## Adjusting strain along [010] under uniaxial stress to reach a target mean nearest-neighbour distance in Al2In2BiSbAs2 (Pmm2)

Goal: find the strain along [010] under uniaxial stress at which the mean nearest-neighbour distance of Al2In2BiSbAs2 (Pmm2) equals 2.6181 Å to within 0.0008 Å. Method: PET-OMat-S calculations in UPET. Runs can be done at -3, -2, -1 and 0 %, and at no other setting.

At 0 %, the first run gives 2.6331 Å. The next run uses −2 % and gives 2.6228 Å. This choice follows from two facts: the value so far is too high, and stretching a crystal usually moves its atoms apart.

A straight line through the last two runs reaches the target at about −2.9 %. The nearest available setting is −3 %, and it gives 2.6179 Å. With 2.6179 Å at −3 %, the target of 2.6181 Å is met.